## Search among bromine-doped crystals for a specified substitution energy

To find which of 11 bromine-doped crystals has a substitution energy of -0.511 eV within 0.070 eV, calculations with PET-MAD-S 1.6+D3(BJ) in UPET 0.3.1 were carried out candidate by candidate. The distance to the site's neighbours of each candidate, as known from earlier calculations, is listed in the following table.

<table>
<tr><th>candidate</th><th>crystal structure</th><th>defect</th><th>mean distance to neighbours (Å)</th></tr>
<tr><td>SnSe2</td><td>CdI2 type</td><td>Br-doped, cell of 27 atoms</td><td>2.9165</td></tr>
<tr><td>W3MoTe8</td><td>Pmm2</td><td>Br-doped, cell of 24 atoms</td><td>2.5730</td></tr>
<tr><td>SiS2</td><td>CdI2 type</td><td>Br-doped, cell of 54 atoms</td><td>2.6290</td></tr>
<tr><td>Ga2SeS</td><td>P3m1</td><td>Br-doped, cell of 32 atoms</td><td>2.6145</td></tr>
<tr><td>W4TeSe6S</td><td>P3m1</td><td>Br-doped, cell of 48 atoms</td><td>2.5631</td></tr>
<tr><td>Zr3Se4S2</td><td>R3</td><td>Br-doped, cell of 36 atoms</td><td>2.8469</td></tr>
<tr><td>SnS2</td><td>CdI2 type</td><td>Br-doped, +1.6% biaxial strain in the (0001) plane, cell of 27 atoms</td><td>2.8629</td></tr>
<tr><td>WMo3S8</td><td>Pmm2</td><td>Br-doped, cell of 24 atoms</td><td>2.5938</td></tr>
<tr><td>MoSeS</td><td>R3m</td><td>Br-doped, −3% biaxial strain in the (0001) plane, cell of 36 atoms</td><td>2.5688</td></tr>
<tr><td>WMoS4</td><td>P-3m1</td><td>Br-doped, cell of 48 atoms</td><td>2.5934</td></tr>
<tr><td>GaTlTeSe</td><td>R3m</td><td>Br-doped, cell of 28 atoms</td><td>2.7031</td></tr>
</table>

Earlier results for bromine-doped crystals show that those with a larger distance to the site's neighbours mostly have a lower substitution energy. This relation was used to guide the choice of candidates.

The calculation for Br-doped GaTlTeSe, taken first, gave -0.013 eV. Too high a result led to the choice of a crystal with a larger distance to the site's neighbours, namely Br-doped Zr3Se4S2 (2.8469 Å), which yielded -0.370 eV. Drawing a straight line through the last two results gives a distance to the site's neighbours of about 2.9037 Å. Calculation of Br-doped SnSe2, the nearest remaining candidate at 2.9165 Å, yielded -0.919 eV. A straight line through the last two results places the target at a distance to the site's neighbours of about 2.8648 Å. Of the remaining candidates, Br-doped SnS2 comes nearest (2.8629 Å), and it gave -0.626 eV. A distance to the site's neighbours between 2.8469 Å and 2.8629 Å was indicated for the wanted crystal by the results obtained so far and by the rule that guided the search. No remaining candidate has a distance to the site's neighbours within that range, and the search was concluded with no crystal found after four runs. The closest value among the crystals examined was -0.626 eV, for Br-doped SnS2.